Goal: among 11 crystals that contain bismuth, find one with a band gap of 0.307 eV, within 0.020 eV. Band gap is calculated one candidate at a time with PBE+D3(BJ) in GPAW.

For each candidate, formation energy is already known from earlier calculations:

```
candidate     structure  formation energy (eV/atom)
ScTa2BiSe8           P2                       -0.81
ScBiPI             P3m1                       -0.38
Bi2IBr               Cm                       -0.56
BiSb3Te2Se4          Pm                       -0.22
NbBiP2I2           P2/m                       -0.04
VBiSe2S2           P3m1                       -0.31
Sc2Bi2Te3Se3         Cm                       -0.75
Bi2SbTe3           P3m1                       -0.17
Bi2Sb2Te5S           Pm                       -0.19
Bi2Sb4Te3Se6       C2/m                       -0.23
LaBiS2O          P4/nmm                       -1.87
```

The choice follows a trend seen before in crystals that contain bismuth. A higher formation energy there mostly means a smaller band gap.

Bi2Sb4Te3Se6 is run first and gives 0.230 eV.

Result too low. Next candidate ScBiPI, formation energy -0.38 eV/atom, lower than before. Result 0.000 eV.

ScBiPI breaks the rule of thumb. Other factors besides formation energy matter here. Result too low. Next candidate ScTa2BiSe8, formation energy -0.81 eV/atom, lower than before. Result 0.293 eV.

This crystal is the one the search was looking for.